Task: determine the pressure for which the density of WMoN2 (P-3m1) equals 13.25 g/cm³ to within 0.02 g/cm³, using AM05 calculations in VASP. The available settings are 0, 4, 8 and 16 GPa. Runs cannot be performed anywhere else.

Starting at 0 GPa, the calculation gives 13.01 g/cm³. So far the result is too low, and pressure raises the density. This points to 4 GPa, where we obtain 13.14 g/cm³. A straight line through the two latest results meets the target near 7.4 GPa, so the next run is at 8 GPa: 13.26 g/cm³. The result agrees with the target of 13.25 g/cm³ within the tolerance, so no further runs are needed.